The search looks among 12 crystals of space group I-4 that contain oxygen for one with a formation energy of -3.0922 eV/atom, within 0.0300 eV/atom. Each candidate is calculated in turn with SevenNet-l3i5 in SevenNet 0.13.0.

The table lists the candidates with their mean nearest-neighbour distance. The values come from earlier calculations.

| candidate | mean nearest-neighbour distance (Å) |
|---|---|
| ScPO4 | 1.6125 |
| SrHfTiPbO6 | 2.1308 |
| ZrHfNbAlO8 | 1.9128 |
| Mg4NbInO8 | 1.9236 |
| AlNO4 | 1.4510 |
| TaNbAl2O8 | 1.8352 |
| LaScTa2O8 | 1.9725 |
| LiYZrHfO6 | 2.1593 |
| LaScTaNbO8 | 1.9749 |
| LiScZrHfO6 | 2.1450 |
| LiSiBO4 | 1.5860 |
| SiO2 | 1.6233 |

Earlier results for crystals of space group I-4 that contain oxygen suggest a rule. A larger mean nearest-neighbour distance mostly comes with a lower formation energy. Candidates were chosen with this in mind.

1. First, AlNO4 is tried. It gives a formation energy of -1.0275 eV/atom.
2. The result is too high. The next crystal, LiYZrHfO6, has a larger mean nearest-neighbour distance of 2.1593 Å. It yields -3.1123 eV/atom.

The crystal meets the condition. The search took two runs.